Among 8 crystals that contain nickel, we look for a crystal whose band gap equals 1.8 eV within 0.1 eV. Each candidate is calculated in turn with AM05+U in VASP. All crystal structures are relaxed beforehand with r2SCAN. The table collects the mean atomic mass of the candidates, which we know before starting.

```
candidate	mean atomic mass (u)
KNiF3 (cubic perovskite)	31
Mg2ZnNiO4 (Pm)	30
Ti2FeNiO6 (R3)	31
TiNiO3 (R-3)	31
Ba2NiF6 (I4/mmm)	50
Mg4Zn3NiO8 (P3m1)	30
Mg4ZnNi3O8 (P-6m2)	29
CsNiF3 (cubic perovskite)	50
```

We rely on earlier results for crystals that contain nickel, in which a higher mean atomic mass mostly accompanies a larger band gap, to select among the candidates. Starting with KNiF3, we find a band gap of 5.3 eV. Since the result is too high, the next candidate has a lower mean atomic mass. For Mg4ZnNi3O8 (29 u), we obtain 1.8 eV. This crystal is the one sought, and the search ends.